## TiZn (CsCl type): the biaxial strain in the (001) plane needed for a wanted volume per atom

Using PBE in GPAW, I look for the biaxial strain in the (001) plane at which TiZn (CsCl type) reaches a volume per atom of 15.60 Å³, within 0.01 Å³. The settings I can compute are limited to -1.6, -0.8, 0, +0.8 and +1.6 %.

My first run is at +1.6 %. It gives 15.67 Å³.
Result so far: too high. It is known that stretching a crystal usually gives it more volume, which points to +0.8 %. That run gives 15.60 Å³.
This result lies within the tolerance of the target, and I stop after two runs.